### Search among films that contain titanium for a set density of states near the Fermi level

The task is to find a density of states near the Fermi level of 0.688 states/eV per atom, within 0.040 states/eV per atom, among 13 films that contain titanium. Candidates are calculated one at a time using r2SCAN in the unnamed code.

Earlier calculations give the mean nearest-neighbour distance of each candidate:

| candidate | crystal structure | film | mean nearest-neighbour distance (Å) |
|---|---|---|---|
| Ti5AlSb2(101) | I4/mcm | 11.5 Å | 2.715 |
| Ti2Mo5(001) | C2/m | 13.9 Å | 2.617 |
| Ti2CN(110) | P4/mmm | 8.6 Å | 2.070 |
| Ti3Au(111) | Cu3Au type | 7.0 Å | 2.833 |
| TiCu(101) | P4/nmm | 13.8 Å | 2.558 |
| Hf3TiC2N2(110) | P4mm | 4.5 Å | 2.143 |
| Ti2In5(100) | P4/mbm | 14.9 Å | 2.922 |
| TiW(001) | P2_1/m | 20.5 Å | 2.665 |
| TiNbSi4(110) | F222 | 8.3 Å | 2.510 |
| Ti5Pb2Sb8(101) | – | 11 Å, Pb at the surface | 2.789 |
| TiNb2Mo3(110) | P4/mmm | 9.0 Å | 2.681 |
| Zr2TiN3(10-10) | – | 8 Å, Ti at the surface | 2.203 |
| Ti3Ir3S2O10(100) | – | 10 Å, S at the surface | 1.990 |

Among films that contain titanium, a larger mean nearest-neighbour distance has mostly gone with a higher density of states near the Fermi level in earlier results, and the search uses this as a guide.

1. The first result, for Ti3Au(111), is 1.315 states/eV per atom.
2. To bring the value down, the next candidate has a smaller mean nearest-neighbour distance. This is Zr2TiN3(10-10) at 2.203 Å, giving 0.324 states/eV per atom.
3. A straight line through the last two results puts the target at a mean nearest-neighbour distance of about 2.434 Å. Of the remaining candidates, TiNbSi4(110) comes nearest (2.510 Å), and it gives 0.476 states/eV per atom.
4. Too low. The next choice is Ti5AlSb2(101), whose mean nearest-neighbour distance of 2.715 Å is larger, and its result is 1.004 states/eV per atom.
5. A linear estimate from the last two results gives a mean nearest-neighbour distance of about 2.592 Å. The closest remaining candidate is Ti2Mo5(001), at 2.617 Å, which yields 0.969 states/eV per atom.
6. This is too high, so the next candidate has a smaller mean nearest-neighbour distance: TiCu(101), with 2.558 Å. It gives 0.711 states/eV per atom.

This is within the tolerance, so this crystal is the one sought.